# In search of the right biaxial strain in the (001) plane: the density of Mg5ZnO6 (C2/m)

Calculations with PBE, performed in VASP 6.6.1, are used to locate the biaxial strain in the (001) plane at which Mg5ZnO6 (C2/m) has a density of 3.93 g/cm³, within 0.01 g/cm³. Within this study, a crystal can be computed at -2, -1, 0, +1 and +2 % only.

The search begins at +1 %, where the result is 3.98 g/cm³. It is well established that stretching a crystal usually lowers its density. As the current result was too high, the setting +2 % was the sensible next choice, and it returned 3.92 g/cm³. The result falls within the tolerance, which concludes the search.